This search concerns MnAl (CsCl type). We want the biaxial strain in the (110) plane at which its mean nearest-neighbour distance is 2.6211 Å, within 0.0004 Å. All runs use r2SCAN in VASP. Only the settings -0.5, 0, +0.5 and +1 % can be used for the runs.

At -0.5 %, the first run gives 2.6070 Å. So far the result is too low. We use a known fact here: stretching a crystal usually moves its atoms apart. This points to +0.5 %, which gives 2.6209 Å. This is within the tolerance, so the search ends.